Looking through crystals that contain aluminium for a given band gap

Using SCAN in VASP, we calculate the band gap of 12 crystals that contain aluminium one by one until a value of 7.1 eV, within 0.2 eV, is found. Earlier calculations provide the mean nearest-neighbour distance of every candidate. These values are collected in the following table.

| candidate | mean nearest-neighbour distance (Å) |
|---|---|
| AlHO2 (Pmn2_1) | 1.354 |
| Al2In4B2Sb3As5 (Amm2) | 2.373 |
| Sc3Al2GaN6 (Cm) | 1.960 |
| Li2AlAg (F-43m) | 2.685 |
| ScAlO3 (I4/mcm) | 1.907 |
| LuTa2AlO8 (P2) | 1.926 |
| AlGaInP3 (P3m1) | 2.384 |
| AlGaIn2N4 (I-4) | 1.968 |
| LaAlO3 (cubic perovskite) | 2.046 |
| ZrAl3 (I4/mmm) | 2.783 |
| MgAl2 (cubic Laves) | 2.853 |
| ScAlO3 (R3m) | 1.908 |

We know from earlier results that, within crystals that contain aluminium, a larger mean nearest-neighbour distance usually comes with a smaller band gap, and we let this guide the choice. The search opens with MgAl2, which gives 0.0 eV. The result lies below the target, and we therefore turn to a crystal with a smaller mean nearest-neighbour distance: AlHO2, whose mean nearest-neighbour distance is 1.354 Å. It gives 7.0 eV. This value lies within the tolerance of the target, so this crystal is the one we were looking for.